Finding the pressure that gives W3Mo5N8 (P-6m2) a chosen volume per atom

The volume per atom of W3Mo5N8 (P-6m2) is to be brought to 9.782 Å³, within 0.020 Å³, by choosing the pressure. PBEsol calculations in VASP are used. The possible settings are 0, 5, 10 and 20 GPa. Values between them were not calculated.

A first calculation at 0 GPa yields 9.901 Å³. The result so far was too high. Since pressure lowers the volume per atom, the next run used 5 GPa. It gave 9.778 Å³. This is within the tolerance, and the search ended.